Finding the pressure that gives LiH3CO3 (Pna2_1) a chosen volume per atom

The task is to find the pressure at which LiH3CO3 (Pna2_1) has a volume per atom of 8.73 Å³, within 0.06 Å³, using PET-OMat-S+D3(BJ) in UPET. The choice is limited to 0, 1, 2 and 4 GPa, since runs are possible only there.

Starting at 0 GPa, the value is 9.45 Å³. 2 GPa comes next and gives 8.72 Å³. It was chosen because the value so far is too high and pressure lowers the volume per atom.

The result is within the tolerance, and no further run is needed. Interpolation between the runs puts exactly 8.73 Å³ at about 1.97 GPa.